The biaxial strain in the (111) plane at which ReO3 (ReO3 type) attains a specified Drude plasma energy

The aim is to find the biaxial strain in the (111) plane at which ReO3 (ReO3 type) attains a Drude plasma energy of 5.82 eV (tolerance 0.01 eV). Calculations with PBEsol in VASP are used to answer this. The runs were restricted to -3, -2, -1 and 0 %, and no other settings can be evaluated.

The first run, at 0 %, gives 5.71 eV. An extreme setting was used for the first run, and the resulting value fell short of the target. The remaining settings all lie on one side of it. Of these, -1 % came next and gave 5.78 eV. From the last two runs, a linear estimate puts the target at approximately -1.6 %. The nearest setting that can be used is -2 %, which gives 5.82 eV. With this result inside the tolerance, the search stops.